Task: find the strain along [0001] under uniaxial stress at which MgZn3O4 (P3m1) has a volume per atom of 11.78 Å³ ± 0.01 Å³, using PBEsol in Quantum ESPRESSO 7.5. Runs can be done only at -3, -2, -1 and 0 %.

The run at 0 % comes first and returns 11.82 Å³. The current result is too high. Because stretching a crystal usually gives it more volume, the step goes to -1 %. It gives 11.78 Å³. That meets the target 11.78 Å³ within the tolerance. Search complete after two runs.